I searched for the share of In replaced by Al at which the calculated density of In4SbAsP2 (Pmm2) equals 4.222 g/cm³ within 0.100 g/cm³. All runs used PBEsol in the unnamed plane-wave code. I could run the calculations only at the following settings: 0, 25, 50, 75 and 100 %.

I began at 75 %, which gave 3.893 g/cm³. As the result was below the target and its direction of change was not yet known, I tried 25 % next and obtained 4.875 g/cm³. The last two runs, joined by a straight line, point to about 58 %. I therefore calculated at 50 % and obtained 4.431 g/cm³. This search found no suitable setting. For the neighbouring settings 50 % and 75 %, the results lie on either side of 4.222 g/cm³, each outside the tolerance. I take 50 %, at 4.431 g/cm³, as the closest, and linear interpolation suggests about 60 %.